# Search among crystals that contain nitrogen for a target minimum direct gap

This search goes through 10 crystals that contain nitrogen to find a minimum direct gap of 0.36 eV within 0.09 eV. The calculations use PBE+D3 in CP2K, one candidate at a time. The formation energy of each candidate is known from earlier calculations. The values are listed below.

| candidate | structure | formation energy (eV/atom) |
|---|---|---|
| Si3Pb3N8 | R3 | 0.20 |
| GaAlN2 | P3m1 | −1.00 |
| AlGaInN3 | P3m1 | −0.56 |
| GaN | NiAs type | 0.02 |
| Li7Au2N3 | R-3m | −0.37 |
| AlBPN | P3m1 | −0.83 |
| AlBN2 | P3m1 | −1.07 |
| GaN | zinc blende | −0.57 |
| In2B3N5 | Imm2 | −0.24 |
| MgGa2N2 | R-3m | −0.57 |

For crystals that contain nitrogen, earlier results link the formation energy to the minimum direct gap. Those with a higher formation energy mostly have a smaller minimum direct gap. The search makes use of this trend. The first candidate is GaN (NiAs type), with a minimum direct gap of 1.34 eV. The result is above the target. A higher formation energy is chosen next: Si3Pb3N8, with 0.20 eV/atom, which gives 0.40 eV. This crystal is the one that was sought. Its value matches the target of 0.36 eV within the tolerance.